The question is which biaxial strain in the (001) plane brings the density of TaVN2 (Amm2) to 10.79 g/cm³, within 0.02 g/cm³. Each run uses PBE in VASP 6.6.1. Available settings for runs: -0.8, 0, +0.8 and +1.6 %, and none in between.

Starting at 0 % gives 10.91 g/cm³. So far the result is too high, and stretching a crystal usually lowers its density. The search therefore moves to +0.8 %: 10.78 g/cm³. This is within tolerance of the target, 10.79 g/cm³, and the search ends after two runs.